The aim here is to find the strain along [001] under uniaxial stress at which the minimum direct gap of Nb2O5 (C2/m) reaches 4.56 eV within 0.01 eV, using HSE06 calculations in VASP 6.6.1. Runs are available at -1.2, 0, +1.2 and +2.4 % and at no other settings, which means the setting in question can only be one of these.

At 0 %, the first value obtained is 4.51 eV. The result falls short of the target, and a second point is needed to tell which way to move. At -1.2 %, the value is 4.45 eV. From a straight line through the last two runs, the target should be reached at about +1.0 %. The next run is therefore made at +1.2 %, the nearest setting available, and gives 4.57 eV. The result is within the tolerance of the target, which concludes the search.